## Screening crystals of space group F-43m that contain oxygen for a target minimum optical phonon frequency

Among 11 crystals of space group F-43m that contain oxygen, a crystal is sought whose minimum optical phonon frequency equals 89.1 cm⁻¹ to within 4.0 cm⁻¹. Candidates are calculated one after the other with rigid-ion Morse in LAMMPS.

The table below gives, for each candidate, the bulk modulus from earlier calculations.

```
candidate   bulk modulus (GPa)
MgSc4ZnO8                  163
Mg4ZrSnO8                  148
GeSnO4                      93
MgCr4NiO8                  188
BaSrZrGeO6                 187
TiNi4SiO8                  180
Mg4SiGeO8                  174
SiGeO4                     123
TiGeO4                     103
Zn4SiSnO8                  154
Mg4TiSnO8                  151
```

The choice is guided by earlier results for crystals of space group F-43m that contain oxygen, in which those with a higher bulk modulus mostly also have a higher minimum optical phonon frequency.

For Mg4TiSnO8, the first candidate, the calculated minimum optical phonon frequency is 153.9 cm⁻¹.

The result lies above the target. Moving to a lower bulk modulus, the next candidate is TiGeO4, at 103 GPa, and it gives 90.1 cm⁻¹.

The search is complete, since this crystal meets the target, 89.1 cm⁻¹.